## Screening crystals of space group F-43m by density

The question is which of 9 crystals of space group F-43m comes within 0.200 g/cm³ of a density of 4.469 g/cm³. Calculations with PBEsol in GPAW 26.7.0 check one candidate at a time.

Already known for each candidate is the mean atomic mass, listed here:

| candidate | mean atomic mass (u) |
|---|---|
| NiAg2Sn | 98.29 |
| Mn2CoSi | 49.22 |
| LiAlCuAu | 73.61 |
| Na4WMoO8 | 35.70 |
| MgAgAuSn | 111.96 |
| BaTiCuH6 | 28.31 |
| LiLu4AlSe8 | 97.54 |
| MgIn4CuS8 | 57.40 |
| Li4ZnCdCl8 | 34.94 |

In crystals of space group F-43m, a higher mean atomic mass usually comes with a higher density, according to earlier results. The search relies on this.

The first calculation treats LiAlCuAu and yields 8.845 g/cm³.

Since the value is too high, we choose BaTiCuH6, whose mean atomic mass is lower at 28.31 u. Its result is 3.894 g/cm³.

By a straight line through the last two results, the target lies near a mean atomic mass of 33.57 u. Closest among those left is Li4ZnCdCl8 with 34.94 u, and it gives 2.872 g/cm³.

Against the rule of thumb, Li4ZnCdCl8 lands further from the target. The mean atomic mass is clearly not the only factor. Since the value is too low, we choose MgIn4CuS8, whose mean atomic mass is higher at 57.40 u. Its result is 4.479 g/cm³.

This crystal meets the target of 4.469 g/cm³. The search ends after four runs.